This entry follows a search through 14 crystals that contain oxygen for an effective electron mass of 1.7 mₑ, within 0.1 mₑ. Each candidate is calculated in turn with rev-vdW-DF2, using Quantum ESPRESSO.

Here is the minimum direct gap for each candidate, taken from earlier calculations.

| candidate | minimum direct gap (eV) |
|---|---|
| LaNbPb2O6 (Pmm2) | 2.0 |
| Cd3H4O5 (P-3m1) | 0.8 |
| GeSnO2 (Cmc2_1) | 2.1 |
| PbC2O4 (P-1) | 2.8 |
| PbO (Pbcm) | 2.2 |
| NbSn2SbO6 (Amm2) | 1.3 |
| SnPbO2 (Pma2) | 1.9 |
| MgHf2GeO6 (R3) | 3.1 |
| GeSiO3 (R-3) | 3.7 |
| Si3SnO6 (R3) | 1.9 |
| BaSnO2 (Pma2) | 1.8 |
| ZnGeO2 (P4/nmm) | 2.1 |
| MgGe3O4 (Amm2) | 1.8 |
| SnPbCl2O2 (Pc) | 2.4 |

Since earlier results for crystals that contain oxygen show a larger minimum direct gap mostly going with a larger effective electron mass, the search follows that pattern when choosing candidates. The search begins with NbSn2SbO6, at 0.4 mₑ. The result is below the target, so the next candidate should have a larger minimum direct gap. PbC2O4, with 2.8 eV, comes out at 1.7 mₑ. That fits, so the search stops with this crystal.